### On the shear strain between [001] and [110] required for a chosen mean nearest-neighbour distance in HfTiW4 (F-43m)

The task is to determine the shear strain between [001] and [110] that brings the mean nearest-neighbour distance of HfTiW4 (F-43m) to 2.7616 Å ± 0.0020 Å, by calculations with r2SCAN in VASP 6.6.1. The accessible settings are limited to 0, +1.5, +3 and +4.5 %.

At 0 %, the starting point, the result is 2.7992 Å.
A value too high at the extreme setting leaves settings on one side only. Of these, +3 % comes next. Its result is 2.7738 Å.
By a linear estimate from the two most recent runs, the target lies at about +4.4 %. At +4.5 %, the nearest available setting, the result is 2.7611 Å.
This meets the tolerance. The search is complete.